The search covers 9 crystals of space group R3m. Target: a maximum zone-centre phonon frequency without LO shift of 240.2 cm⁻¹, within 20.0 cm⁻¹. Each candidate is calculated in turn, with CHGNet 0.3.0 in the chgnet package.

The mean atomic mass of all candidates is already at hand:

```
candidate,mean atomic mass (u)
GaInSb2,107.02
GeSnTeS,87.75
CdHgTeSe,129.89
Hg2TeSe,151.94
ZnAlGaO4,32.30
Zn2TeSe,84.33
Cd2TeSe,107.85
LuCrFeO4,49.54
Al2SbAs,62.66
```

For crystals of space group R3m, mean atomic mass and maximum zone-centre phonon frequency without LO shift tend to move in opposite directions. Earlier results show a higher mean atomic mass mostly paired with a lower maximum zone-centre phonon frequency without LO shift. This steers the choice.

1. Candidate one is Cd2TeSe. Result: 127.1 cm⁻¹.
2. The result falls short of the target. So the search moves to a lower mean atomic mass, picking GeSnTeS (87.75 u). The result is 151.2 cm⁻¹.
3. This undershoots. The search turns to Zn2TeSe, whose mean atomic mass is lower at 84.33 u. The result is 165.9 cm⁻¹.
4. Too low. Al2SbAs, with a lower mean atomic mass of 62.66 u, comes next. It yields 264.7 cm⁻¹.

The target of 240.2 cm⁻¹ was not reached. The results point to a mean atomic mass between 62.66 u and 84.33 u for the wanted crystal. This follows from the rule that guided the search. No untried candidate has a mean atomic mass in that window. The best result was 264.7 cm⁻¹, for Al2SbAs.